Take Zr2Si2SO7 (Cm). Which share of Zr replaced by Sn gives it a mean nearest-neighbour distance of 1.750 Å, to within 0.001 Å? We'll find out by running MACE-MPA-0 in MACE 0.3.16. Runs are possible at 0, 25, 50, 75 and 100 %. That's the full list.

Let's begin at 25 %. We get 1.758 Å.

That's too high. One run doesn't tell us which way to go. So we try 50 % next. It gives 1.750 Å.

That is inside the tolerance. We end the search after two runs.